### Finding a crystal with a given electron affinity among films with (010) faces

Task: among 13 films with (010) faces, find one with an electron affinity of 3.926 eV, within 0.090 eV. Each candidate is calculated in turn with HSE06 in the unnamed code. Relaxation of the structures was done earlier, with PBEsol.

We already have the band gap of each candidate from earlier calculations. They are listed below.

| candidate | crystal structure | film | band gap (eV) |
|---|---|---|---|
| Ga2HgSe2(010) | C2/m | 9.3 Å | 1.350 |
| Sc2TiSiO7(010) | Cm | 13.0 Å | 5.644 |
| ScIn2Cu3O6(010) | C2/m | 14.8 Å | 1.732 |
| Cd3HgGe4N8(010) | – | 14 Å, Hg at the surface | 2.088 |
| MgZnO2(010) | C2/m | 6.0 Å | 2.573 |
| Hg3SeS2(010) | Cm | 12.6 Å | 1.103 |
| MgCd3Ge4N8(010) | – | 14 Å, Mg at the surface | 2.319 |
| Sc2GaInN4(010) | P2_1/m | 7.9 Å | 1.623 |
| PbO2(010) | – | 15 Å, O at the surface | 1.029 |
| TiSiN2O(010) | Cc | 8.7 Å | 2.947 |
| Nb2Te3(010) | C2/m | 3.6 Å | 0.638 |
| AlIn4Sb2P3(010) | Cm | 8.5 Å | 1.682 |
| GeSn2N4(010) | P2_1/m | 8.3 Å | 1.110 |

The rule for films with (010) faces is simple. A larger band gap mostly comes with a smaller electron affinity. So band gap guides the search.

Start with Cd3HgGe4N8(010). The result is 4.398 eV. Above the target. The next candidate, MgZnO2(010), has a larger band gap of 2.573 eV. It gives 3.157 eV. A linear estimate from the last two results gives a band gap of about 2.272 eV. The closest remaining candidate is MgCd3Ge4N8(010) (2.319 eV). Its result is 3.929 eV. This crystal fits. The search stops here.